Among 12 crystals that contain lithium, one is sought whose band gap equals 2.6 eV, to within 0.4 eV. Candidates are calculated one after another with r2SCAN, using VASP. The formation energies of the candidates are known from previous calculations and are given below.

```
candidate           formation energy (eV/atom)
LiPd2Ge (Heusler)                        -0.60
Li7Mn4RhO12 (C2)                         -2.13
LiF (zinc blende)                        -3.18
Li2ZrWO6 (R3)                            -2.81
Li6SbAs (Amm2)                           -0.77
Li3NbO4 (Pnma)                           -2.67
Li2CdGe (Heusler)                        -0.25
NaLiTe2 (P6_3/mmc)                       -0.82
LiSn2BiO6 (R3)                           -1.74
NaLiAu2Ge2 (Imm2)                        -0.37
LiHF2 (R-3m)                             -2.49
Li6Br3N (P-3m1)                          -1.31
```

For crystals that contain lithium, the band gap has been found in most cases to decrease as the formation energy increases, which informs the selection of the next candidate.

The initial candidate, NaLiAu2Ge2, gives a value of 0.0 eV.

The value lies below the target. The next candidate is therefore Li6Br3N, with a lower formation energy of -1.31 eV/atom, and its calculation yields 2.6 eV.

The value lies within the tolerance of the target, and the crystal sought has been identified after two runs.